### Search for the biaxial strain in the (110) plane that gives Si (diamond) a target mean nearest-neighbour distance

At which biaxial strain in the (110) plane does the mean nearest-neighbour distance of Si (diamond) come to 2.3547 Å, within 0.0020 Å? Calculations with PBE, run in VASP, are used to answer this. Only the settings -1.6, -0.8, 0, +0.8 and +1.6 % can be used for runs.

First, +0.8 % is tried, giving 2.3728 Å.

The value so far is too high. Since stretching a crystal usually moves its atoms apart, 0 % was run next. It gave 2.3678 Å.

The last two runs, joined by a straight line, point to about −2.10 %. At −1.6 %, the nearest available, 2.3405 Å is obtained.

A linear estimate from the last two runs puts the target near −0.77 %. The closest setting available is −0.8 %, which gives 2.3538 Å.

This is close enough to the target. The search was completed in four runs.